**Silver-doped crystals: looking for a chosen change in volume per atom**

The aim is to find, among 12 silver-doped crystals, one whose change in volume per atom is -2.6 % to within 0.2 %. Each candidate is calculated in turn with SevenNet-0, using SevenNet 0.13.0.

From earlier calculations, the distance to the site's neighbours is already known for every candidate:

```
candidate    crystal structure                      defect  mean distance to neighbours (Å)
LiMg7                    P-6m2  Ag-doped, cell of 24 atoms                             3.08
SnSiO4                    Cmmm  Ag-doped, cell of 24 atoms                             2.14
ZnSiN2                  Pna2_1  Ag-doped, cell of 32 atoms                             2.21
Ni                         fcc  Ag-doped, cell of 27 atoms                             2.53
Sr2AlGa3Au4               C222  Ag-doped, cell of 30 atoms                             2.70
TiNbInC                  P-6m2  Ag-doped, cell of 32 atoms                             3.11
Mg6AlSn                  P-6m2  Ag-doped, cell of 24 atoms                             3.09
LiNbO3                     R3c  Ag-doped, cell of 40 atoms                             2.47
LuNi2B2C                I4/mmm  Ag-doped, cell of 30 atoms                             2.27
ZnO                   P4_2/mnm  Ag-doped, cell of 32 atoms                             2.25
CdZnS2                    P3m1  Ag-doped, cell of 36 atoms                             2.52
FeSb3                     Im-3  Ag-doped, cell of 32 atoms                             2.80
```

Past results for silver-doped crystals point the way: a larger distance to the site's neighbours has mostly come with a smaller change in volume per atom, and the choice follows from that. First up is Ag-doped LuNi2B2C, with a change in volume per atom of 2.3 %. The value lies above the target, and Ag-doped LiMg7, whose distance to the site's neighbours of 3.08 Å is larger, is tried next. The result is -2.5 %. That matches the target of -2.6 %, and the search ends after two runs.